The aim is the biaxial strain in the (001) plane at which SiO2 (I4/mmm) has a minimum direct gap of 5.41 eV, within 0.01 eV. Runs with PBEsol in VASP 6.6.1 are used to find it. Geometries were taken from a prior relaxation with r2SCAN. Runs are available only at 0, +0.5, +1 and +1.5 %.

The run at 0 % comes first and gives 5.52 eV. The starting setting lay at the limit of the range, and its value exceeded the target. All remaining candidates lay on one side of it. +0.5 % was tried next and gave 5.50 eV. Continuing in the same direction, the next run at +1 % gives 5.46 eV. By a straight line through the two latest values, the target lies at about +1.62 %. At +1.5 %, the nearest setting, the result is 5.41 eV. The value is close enough to the target, so no further run is needed. The search took four runs.

Below, each run appears in the order in which it was made.

```
strain (%)  minimum direct gap (eV)
0                              5.52
0.5                            5.50
1                              5.46
1.5                            5.41
```